To find the biaxial strain in the (001) plane at which Ba2TiSnO6 (P4/mmm) has a band gap of 1.52 eV (within 0.02 eV), I ran a series of PBE calculations with CP2K. We can run the calculation at -3, -2, -1 and 0 % and at no other setting.

A first calculation at 0 % comes out at 1.29 eV. The first run used the setting at the very end of the range, and its result was too low, so the search continued with the settings on the only side left, beginning with −2 %. It gave 1.47 eV.

A straight line through the last two runs reaches the target at about −2.6 %. The nearest available setting is −3 %, which gives 1.56 eV. No available setting hits the target. The neighbouring settings −3 % and −2 % bracket 1.52 eV, yet both miss it by more than the tolerance, with −3 % coming closest at 1.56 eV. Interpolating linearly between them puts the target at roughly −2.6 %.